For Cs2NaYCl6 (Fm-3m), the pressure is varied until the volume per atom is 29.586 Å³ within 0.090 Å³. Each run is a PET-OMAD-S calculation in UPET 0.3.1. Possible settings: 0, 0.5, 1 and 1.5 GPa only.

First run at 0 GPa gives 30.292 Å³. Pressure lowers the volume per atom. With the current value too high, that points to 1 GPa, which gives 28.971 Å³.

A straight line through the last two runs reaches the target at about 0.53 GPa. The nearest available setting is 0.5 GPa, which gives 29.583 Å³. That meets the target of 29.586 Å³: 0.5 GPa gives 29.583 Å³.

The runs, in the sequence they were carried out:

| pressure (GPa) | volume per atom (Å³) |
|---|---|
| 0 | 30.292 |
| 1 | 28.971 |
| 0.5 | 29.583 |